Which of 13 crystals that contain calcium has a volume per atom of 16.22 Å³, within 0.50 Å³? To find out, the volume per atom is calculated with SevenNet-l3i5 in SevenNet 0.13.0, one candidate at a time.

The mean atomic mass of all candidates is already available and is shown below.

| candidate | structure | mean atomic mass (u) |
|---|---|---|
| CaIrS3 | Cmcm | 65.7 |
| CaZn3O4 | Cm | 37.5 |
| Ca3AsPO8 | R3m | 27.2 |
| CaMgGe | half-Heusler | 45.7 |
| CaRuPbBiO6 | F-43m | 65.3 |
| Ca2Ir2S5O | Amm2 | 64.1 |
| CaAgAs | P6_3/mmc | 74.3 |
| CaPb2O5 | C2/c | 66.8 |
| SrCaNb2O6 | P4mm | 41.0 |
| Ca3TiBi2C | P-6m2 | 85.4 |
| BaCaZr2O6 | Amm2 | 45.6 |
| Ca2TiMoO6 | Fm-3m | 32.0 |
| CaTaO3 | cubic perovskite | 53.8 |

Past results for crystals that contain calcium suggest that a higher mean atomic mass mostly comes with a larger volume per atom. The search leans on that tendency when picking candidates.

First in line is SrCaNb2O6, with a calculated volume per atom of 13.59 Å³. The value lies below the target. A higher mean atomic mass is needed, and CaTaO3, with 53.8 u, gives 13.04 Å³. CaTaO3 breaks the rule of thumb by moving away from the target, so more than the mean atomic mass must be at work. The search continues nonetheless. Since the value is below the target, the search moves to a crystal with a higher mean atomic mass, namely CaRuPbBiO6 (65.3 u), which gives 14.79 Å³. A linear estimate places the target at a mean atomic mass of around 74.7 u, so the next candidate is CaAgAs, whose mean atomic mass is 74.3 u. It gives 22.86 Å³. Drawing a straight line through the two latest results suggests a mean atomic mass of roughly 66.9 u. The nearest remaining candidate is CaPb2O5, at 66.8 u, which yields 16.16 Å³. The result sits close enough to the target to settle the matter, and the search ends with this crystal after five runs.